In this part we want to find the biaxial strain in the (001) plane at which the volume per atom of Hf3NbO8 (P-4m2) reaches 10.852 Å³, within 0.020 Å³. To answer this we ran calculations with MS2 in VASP 6.6.1. Only the settings -2.25, -1.5, -0.75 and 0 % were possible for the runs.

At -0.75 %, the result is 10.718 Å³.

Since stretching a crystal usually gives it more volume and our value was too low, it made sense to try 0 % next. That run gave 10.840 Å³. This meets the target of 10.852 Å³ within the tolerance, which ends the search.